The density of AlOs (CsCl type) depends on the share of Os replaced by Ru. We look for the setting that gives 8.30 g/cm³, within 0.30 g/cm³. Each run uses LAK in VASP. We can run the calculation only at 0, 25, 50, 75 and 100 %.

Run one uses 100 % and yields 7.79 g/cm³. With the first run placed at the extreme end of the range and its result too low, the search could only move in one direction. 50 % was therefore tried next, giving 10.52 g/cm³. The target lies between the results at 50 % and 100 %. So we try 75 %, between the two. It gives 9.15 g/cm³. The target of 8.30 g/cm³ sits between the results of 75 % and 100 %, two adjacent settings. Neither is close enough. So the search stops here. The nearer one is 100 %, which gives 7.79 g/cm³. A straight line between them meets the target at about 91 %.